For TiSiC2 (P3m1), the question is which strain along [1-100] under uniaxial stress brings the volume per atom to 11.885 Å³, within 0.010 Å³. Runs with r2SCAN in VASP 6.6.1 settle it. We are restricted to the settings 0, +1.5, +3 and +4.5 %, since these are the only ones for which calculations can be run.

The search starts at +1.5 %, where the calculation gives 11.793 Å³. It helps here to recall that stretching a crystal usually gives it more volume. The value obtained so far is too low, so the next run uses +4.5 %, on the side this indicates, and yields 11.986 Å³. A straight line through the last two runs reaches the target at about +2.9 %. The nearest setting available is +3 %, which gives 11.889 Å³. This is close enough to the target, and no further run is needed.